# Finding the share of Se replaced by S that sets the volume per atom of Zn4TeSe3 (Amm2)

At which share of Se replaced by S does the volume per atom of Zn4TeSe3 (Amm2) reach 24.300 Å³, within 0.100 Å³? We answer this with Stillinger-Weber calculations in LAMMPS. Calculations exist for 0, 33.3, 66.7 and 100 % and for no other settings.

Starting at 66.7 % yields 22.908 Å³. That is too low. We need a second point to see the trend and choose 0 %. The result is 24.325 Å³. This is within the tolerance, so the search ends. Exactly 24.300 Å³ would need about 1.2 %, by interpolation between runs.